**Matching a target elastic constant C11 within a set of crystals of two elements**

Which of 10 crystals of two elements has an elastic constant C11 of 612 GPa (tolerance 10 GPa)? Candidates are evaluated sequentially with LDA in the unnamed code.

Earlier calculations give the volume per atom of each candidate:

\begin{tabular}{lrr}
\hline
candidate & structure & volume per atom (Å³) \\
\hline
ThPt3 & Cu3Au type & 17.92 \\
GeO2 & P4\_12\_12 & 13.79 \\
MoSn2 & P6\_222 & 18.71 \\
MgCl2 & R-3m & 20.94 \\
VPt3 & Cu3Au type & 14.19 \\
Si3Sn & P-4m2 & 22.76 \\
FeCo & CsCl type & 10.56 \\
MoPb2 & P6\_222 & 21.02 \\
Tl4C3 & R-3m & 18.33 \\
MoO3 & ReO3 type & 13.34 \\
\hline
\end{tabular}

Previous results for crystals of two elements establish a tendency for the elastic constant C11 to be lower where the volume per atom is larger. The search makes use of this.

1. Initial candidate: MgCl2, with 77 GPa.
2. The result is too low. Next is a crystal with a smaller volume per atom: MoO3, with 13.34 Å³. It gives 609 GPa.

This is the crystal that was sought, and the search ends.